From a set of 9 crystals that contain gallium, a crystal with a density of states near the Fermi level of 0.49 states/eV per atom (tolerance 0.01 states/eV per atom) is sought. The calculations are carried out with PBE+D3 in GPAW, for one candidate at a time. All structures used here were previously relaxed with PBEsol. The values of the mean atomic mass, known beforehand for all candidates, are given in the table below.

```
candidate,structure,mean atomic mass (u)
GaInSbAs,P3m1,95
Ga4Sn3Pb,I-42m,105
GaPb,C2/m,138
GaBSb2,P3m1,81
LaGaAs,I-4m2,95
GaAgTeSe,P3m1,96
Ga2InSb2As,I-4m2,95
AlGaCu6,Pmm2,60
GaInSbN,P3m1,80
```

For crystals that contain gallium, previous results show a tendency for the density of states near the Fermi level to be higher where the mean atomic mass is higher. This is used to guide the search.

1. The initial calculation, for GaAgTeSe, returns 0.36 states/eV per atom.
2. This lies below the target. With its higher mean atomic mass of 105 u, Ga4Sn3Pb is calculated next and gives 0.49 states/eV per atom.

This lies within the tolerance around the target of 0.49 states/eV per atom, so this crystal is the one sought. The search required two runs.